# Minimum direct gap screening of crystals of three elements against a target value

The aim is to find which of 15 crystals of three elements has a minimum direct gap of 0.6 eV, to within 0.1 eV. The minimum direct gap is calculated for one candidate at a time with PBE in VASP. The geometries used here are not relaxed with the same method as the properties. They come from an earlier relaxation with PBEsol. Each candidate's mean atomic mass is known beforehand and is given in the table below.

| candidate | structure | mean atomic mass (u) |
|---|---|---|
| Zr3TiO8 | P2/m | 37 |
| YNbO4 | C2/c | 41 |
| AuAsO2 | R-3m | 76 |
| LaBO3 | Pnma | 40 |
| TaCu3Te4 | P-43m | 110 |
| Li3AuS2 | Ibam | 47 |
| YNbO4 | P-4m2 | 41 |
| Na2CdCl4 | Pbam | 43 |
| ZnCdSe2 | P3m1 | 84 |
| GaBP2 | P3m1 | 36 |
| Li2AuCl3 | P-3m1 | 53 |
| HgPbSe2 | P3m1 | 141 |
| SrCaO2 | Pnma | 40 |
| Pb2Bi2Te5 | Cm | 163 |
| MgPbSe2 | P3m1 | 97 |

The choice is guided by earlier results for crystals of three elements, in which a higher mean atomic mass usually accompanies a smaller minimum direct gap. A first calculation, for TaCu3Te4, returns 1.6 eV. This is too high, so a crystal with a higher mean atomic mass comes next: HgPbSe2, whose mean atomic mass is 141 u. It gives 0.6 eV. This crystal is therefore the one being looked for.